Question: for which biaxial strain in the (11-20) plane is the density of Ti3Co7Mo3 (R3m) equal to 8.92 g/cm³, within 0.02 g/cm³? I settle it with calculations at the PBEsol level in VASP. Only the following settings can be computed: -1.5, -0.75, 0, +0.75 and +1.5 %.

Starting at -1.5 %, I get 8.95 g/cm³. So far the value is too high. From physics, stretching a crystal usually lowers its density. I therefore continue with -0.75 %, and the result is 8.87 g/cm³. No setting meets the tolerance. -1.5 % and -0.75 % are neighbours and bracket the target of 8.92 g/cm³, yet both miss it. I take -1.5 % as the closest, with 8.95 g/cm³, and note that linear interpolation puts the target at about -1.22 %.